What we want is the strain along [110] under uniaxial stress at which Al2CoIr (P4/mmm) has a volume per atom of 12.637 Å³, give or take 0.010 Å³. To find it, we run MACE-MPA-0 calculations in MACE. Our options for the calculation are -2, -1, 0, +1 and +2 %. Any answer has to be one of these.

The first run, at 0 %, gives 12.690 Å³. With the value too high, and given that stretching a crystal usually gives it more volume, the next setting to try is -2 %. It gives 12.586 Å³. If the change were linear, the target would be at about -1.0 %. Nearest to that is -1 %, and the run there gives 12.635 Å³. Close enough to 12.637 Å³, and the search ends after three runs.